**A target surface energy among films that contain tungsten**

Which of 11 films that contain tungsten reaches a surface energy of 2.93 J/m², within 0.08 J/m²? We answer this with PBEsol in VASP, calculating one candidate at a time.

Each candidate already has a mean nearest-neighbour distance from earlier calculations. The table collects these values.

```
candidate     crystal structure    film  mean nearest-neighbour distance (Å)
Ta2W3Mo(010)               Cmm2   4.5 Å                                2.604
WMo3(100)                  C2/m   4.4 Å                                2.552
RuWO4(100)                 Cmmm   6.8 Å                                1.894
VWN2(100)                  Imm2   7.0 Å                                2.038
W3Mo4(110)                 C2/m   4.3 Å                                2.476
ZrWC2(11-20)              P-6m2   6.1 Å                                2.081
YWN3(001)                  C2/c  11.6 Å                                1.923
WSiC2(11-20)                R3m   7.7 Å                                1.888
Al12W(001)                 Im-3  11.3 Å                                2.688
WMo(010)                   Imma   6.7 Å                                2.666
W2Mo(001)                I4/mmm   9.4 Å                                2.648
```

The search draws on a trend from earlier results: films that contain tungsten with a larger mean nearest-neighbour distance mostly have a higher surface energy.

For WMo3(100), the first candidate, the calculation yields 3.08 J/m². That is too high, so the next candidate has a smaller mean nearest-neighbour distance: W3Mo4(110), at 2.476 Å. It gives 3.35 J/m². The result for W3Mo4(110) moves away from the target, against the rule of thumb, so the mean nearest-neighbour distance is not all that counts. Since the value is too high, we move to a smaller mean nearest-neighbour distance and calculate VWN2(100) (2.038 Å), which yields 2.97 J/m². The result falls within the tolerance of the target, so this crystal is the one sought, found after three runs.